## Crystals that contain zinc: identification of a crystal with a specified band gap

Calculations with r2SCAN+D4 in the unnamed code were performed for one candidate at a time, to identify which of 16 crystals that contain zinc has a band gap of 1.994 eV within 0.100 eV. For each candidate, the volume per atom is available from earlier calculations and is given in the following table.

```
candidate     structure  volume per atom (Å³)
ZnS                 R3m                 19.36
Zn3In2S6           P3m1                 21.33
ZnTe                R3m                 28.23
ZnO                 R3m                 11.70
Zn4SeS3            P3m1                 20.11
ZnBe3TeSe2S          Cm                 18.90
ZnCdO2             P3m1                 13.78
ZnF2           P4_2/mnm                 11.45
Ca2ZnO3           P-3m1                 12.16
ZnGa2CdCu2S6         P1                 19.54
ZnCdTe2            P3m1                 31.46
ZnSe                R3m                 22.49
Mg2Zn3Te5           R3m                 30.22
MgZnO2           P4/mmm                  9.44
InGaZnO4           Imma                 11.41
Zn2GaPN4            I-4                 10.48
```

Within crystals that contain zinc, earlier results link a larger volume per atom to a smaller band gap in most cases. The candidates were chosen on this basis. The calculation for ZnF2, taken first, yields 4.282 eV. This is above the target, so a crystal with a larger volume per atom was chosen next: ZnTe, whose volume per atom is 28.23 Å³. It gives 1.883 eV. The value lies below the target. ZnSe, whose volume per atom is smaller at 22.49 Å³, was calculated next and gives 1.957 eV. This crystal meets the criterion, and the search stops here.